# Target mean nearest-neighbour distance for LaPd3 (Cu3Au type) and the biaxial strain in the (001) plane that gets there

For LaPd3 (Cu3Au type), at which biaxial strain in the (001) plane does the mean nearest-neighbour distance come to 2.8912 Å within 0.0060 Å? This is settled by PBEsol calculations in VASP. Only -3, -2, -1 and 0 % are on offer as run settings.

A first calculation at 0 % comes out at 2.9347 Å. Because stretching a crystal usually moves its atoms apart, and the current value is too high, -2 % is the setting to try next. It gives 2.8760 Å. The target lies between the results at -2 % and 0 %, so the next run is at -1 %, between the two. It gives 2.9053 Å. No setting hits the target. -2 % and -1 % are neighbours and 2.8912 Å lies between their results, but neither is within the tolerance. Closest is -1 % at 2.9053 Å. A straight line between the two reaches 2.8912 Å at about -1.5 %.